We searched for the pressure that brought the change in volume per atom of ZnPbS2 (P4mm) to −2.63 %, within 0.20 %, using rev-vdW-DF2 calculations in VASP 6.6.1. Runs were limited to 1, 2, 3 and 4 GPa, and the answer was sought among these settings only.

We started at 2 GPa, which gave −4.55 %. This came out too low, but one run alone did not show the direction, so a second run followed at 3 GPa, giving −6.03 %. From the last two runs, a linear estimate placed the target near 0.7 GPa. We used the closest available setting, 1 GPa, and obtained −2.68 %. That result was close enough to −2.63 %, so the search stopped after three runs.